### Strain along [1-100] under uniaxial stress as a handle on the mean nearest-neighbour distance of Al4C3 (R-3m)

The question here is which strain along [1-100] under uniaxial stress brings the mean nearest-neighbour distance of Al4C3 (R-3m) to 1.9434 Å, with a tolerance of 0.0010 Å. The runs were done with CHGNet 0.3.0 in the chgnet package. Runs are possible only at the following settings: -4.5, -3, -1.5 and 0 %.

The first run, at 0 %, gives 1.9676 Å. The current result is too high. We know that stretching a crystal usually moves its atoms apart, so we move to −3 %, and the value there is 1.9510 Å. A straight line through the two latest results hits the target at about −4.4 %. The closest setting is −4.5 %, with a result of 1.9436 Å. That is close enough to the target of 1.9434 Å, and the search stops.

For reference, here are all the runs in the order they were carried out.

| strain (%) | mean nearest-neighbour distance (Å) |
|---|---|
| 0 | 1.9676 |
| −3 | 1.9510 |
| −4.5 | 1.9436 |